This brief records a search for the biaxial strain in the (110) plane that brings the mean nearest-neighbour distance of LiMgN (half-Heusler) to 2.087 Å, to within 0.003 Å, using PET-MAD-S 1.6 as implemented in UPET. The admissible settings are limited to -2.4, -1.6, -0.8 and 0 %.

The search begins at 0 %, which gives 2.141 Å.

At this stage the result is too high. It is known that stretching a crystal usually moves its atoms apart. The search therefore moves to -1.6 %, where the value is 2.105 Å.

On a linear estimate from the last two runs, about -2.40 % is required. The run at -2.4 %, closest to this, gives 2.087 Å.

The value is sufficiently close to the target of 2.087 Å, and the search is complete after three runs.

Table of all runs, listed in the order of execution:

| strain (%) | mean nearest-neighbour distance (Å) |
|---|---|
| 0 | 2.141 |
| -1.6 | 2.105 |
| -2.4 | 2.087 |